Question: which of 8 crystals of space group P2_1/c has a minimum direct gap of 0.63 eV, within 0.09 eV? We calculate the minimum direct gap one candidate at a time, using PBE+D3(BJ) in GPAW.

Earlier calculations cover the mean nearest-neighbour distance of each candidate. The values are collected in this table.

```
candidate  mean nearest-neighbour distance (Å)
CuTe2Br                                 2.5066
CuTe2Cl                                 2.4395
AsCl5                                   2.2044
PCl5                                    2.0789
CuTe2I                                  2.5711
InH3O3                                  1.1589
ZrSe2                                   2.6759
SbOF                                    2.0611
```

We pick candidates using earlier results for crystals of space group P2_1/c. In that group, a larger mean nearest-neighbour distance mostly means a smaller minimum direct gap.

Candidate 1 is SbOF. It gives 2.98 eV. This is too high. So we pick a crystal with a larger mean nearest-neighbour distance: ZrSe2, at 2.6759 Å. It gives 0.61 eV. This is the crystal the search was after. It took two runs to find it.